A screen of crystals of space group Amm2 by maximum zone-centre phonon frequency without LO shift

The question here is which of 11 crystals of space group Amm2 reaches a maximum zone-centre phonon frequency without LO shift of 427 cm⁻¹, give or take 20 cm⁻¹. We calculated the maximum zone-centre phonon frequency without LO shift one candidate at a time, using PET-OMat-S in UPET. Here are the mean nearest-neighbour distances of all the candidates, as found in earlier calculations.

```json
[
  {"candidate": "WMoSi2Ge2", "mean nearest-neighbour distance (Å)": 2.650},
  {"candidate": "TiNbAl3RhRu4", "mean nearest-neighbour distance (Å)": 2.585},
  {"candidate": "YVPb2O6", "mean nearest-neighbour distance (Å)": 2.006},
  {"candidate": "CoPdSi", "mean nearest-neighbour distance (Å)": 2.335},
  {"candidate": "AlIn3BiAs3", "mean nearest-neighbour distance (Å)": 2.661},
  {"candidate": "TaNbN2", "mean nearest-neighbour distance (Å)": 2.234},
  {"candidate": "Si2Ge3Pb2C", "mean nearest-neighbour distance (Å)": 2.268},
  {"candidate": "Al5CoNi3Ru", "mean nearest-neighbour distance (Å)": 2.495},
  {"candidate": "HfTiPb2S6", "mean nearest-neighbour distance (Å)": 2.429},
  {"candidate": "Fe2CoPd3", "mean nearest-neighbour distance (Å)": 2.592},
  {"candidate": "YPdC2", "mean nearest-neighbour distance (Å)": 1.872}
]
```

Our choice was guided by earlier results for crystals of space group Amm2, where those with a larger mean nearest-neighbour distance mostly have a lower maximum zone-centre phonon frequency without LO shift. We started with TiNbAl3RhRu4, which gives 331 cm⁻¹. The value is below the target, so we picked Al5CoNi3Ru, which has a smaller mean nearest-neighbour distance (2.495 Å). Its result is 395 cm⁻¹. The linear estimate from the last two results is a mean nearest-neighbour distance of about 2.450 Å. We chose HfTiPb2S6, the nearest of those left at 2.429 Å, and got 389 cm⁻¹. With HfTiPb2S6 the value moved the wrong way, even though the rule of thumb said otherwise. The mean nearest-neighbour distance alone does not settle it, so we went on. Being too low, the result points towards a smaller mean nearest-neighbour distance. The choice falls on Si2Ge3Pb2C (2.268 Å), which gives 884 cm⁻¹. Drawing a straight line through the two latest results, we expect the target near a mean nearest-neighbour distance of 2.417 Å. The closest remaining candidate is CoPdSi at 2.335 Å, which gives 426 cm⁻¹. The result for CoPdSi, 426 cm⁻¹, is within the tolerance, so CoPdSi is our answer. The search took five runs.